## Films with (010) faces that contain tellurium: screening by surface energy

Which of 10 films with (010) faces that contain tellurium has a surface energy of -0.103 J/m², within 0.007 J/m²? To answer this, the surface energy is computed for each candidate in turn, with PBE in the unnamed plane-wave code. The table below lists the mean nearest-neighbour distance of each candidate as obtained in earlier calculations.

| candidate | crystal structure | film | mean nearest-neighbour distance (Å) |
|---|---|---|---|
| In2Te2S(010) | Cm | 4.3 Å | 2.55 |
| Cd2Hg3Te3Se2(010) | Cm | 4.6 Å | 2.68 |
| Zn4Te2SeS(010) | Cm | 8.3 Å | 2.43 |
| K2SiPbTe4(010) | C2/m | 8.4 Å | 2.88 |
| GeSnSb2Te5(010) | Cm | 9.3 Å | 2.88 |
| CdHg4TeSe4(010) | Imm2 | 9.0 Å | 2.65 |
| Sb2As2Te3S3(010) | C2/m | 6.0 Å | 2.51 |
| Pt3Te4Se2(010) | Cm | 7.9 Å | 2.56 |
| MgCd4Te4S(010) | Cm | 6.9 Å | 2.69 |
| Ge2BiSbTe5(010) | Cm | 12.3 Å | 2.82 |

Among films with (010) faces that contain tellurium, earlier calculations indicate that those with a larger mean nearest-neighbour distance generally have a lower surface energy, and the selection was made on this basis. Pt3Te4Se2(010) is calculated first and gives 0.692 J/m². This result is too high, so a crystal with a larger mean nearest-neighbour distance is taken next: K2SiPbTe4(010), with 2.88 Å. It gives -0.098 J/m². This crystal is therefore the one sought.